**The effective electron mass of crystals that contain oxygen and the search for a specified value**

Calculations with PBE, performed in SIESTA for one candidate at a time, are used to find which of 11 crystals that contain oxygen has an effective electron mass of 0.711 mₑ to within 0.030 mₑ. For each candidate, the band gap is available from earlier calculations. The values are as follows.

| candidate | band gap (eV) |
|---|---|
| Mg2SiGeO6 (Cm) | 3.04 |
| Ca2Li2Mg2O5 (P-3m1) | 4.01 |
| ZrAl2PbO6 (I-42m) | 2.05 |
| Na2Bi2SO3 (Imm2) | 1.55 |
| CaHfO3 (cubic perovskite) | 3.61 |
| ZrTi3O8 (C222) | 2.21 |
| BaCdSeO (Pm) | 0.41 |
| SiGe3O8 (C2/m) | 1.44 |
| ZnAlInO4 (R3m) | 1.83 |
| Zn2Al3InO8 (R-3m) | 2.65 |
| TiO2 (P6_222) | 3.35 |

For crystals that contain oxygen, earlier results indicate that the effective electron mass is mostly larger where the band gap is larger. This trend is used to choose the next candidate.

Mg2SiGeO6 is calculated first. Its effective electron mass is 0.409 mₑ. Since the result is too low, the search moves to a larger band gap. The candidate Ca2Li2Mg2O5, whose band gap is 4.01 eV, gives 0.943 mₑ. A straight line through the last two results puts the target at a band gap of about 3.59 eV. Of the remaining candidates, CaHfO3 comes closest, at 3.61 eV, and gives 0.505 mₑ. On the basis of the results so far and the rule that guided the search, the wanted crystal should have a band gap between 3.61 eV and 4.01 eV. None of the remaining untried candidates lies in that range, so the search ends here without a match. The closest result was that of CaHfO3, with 0.505 mₑ.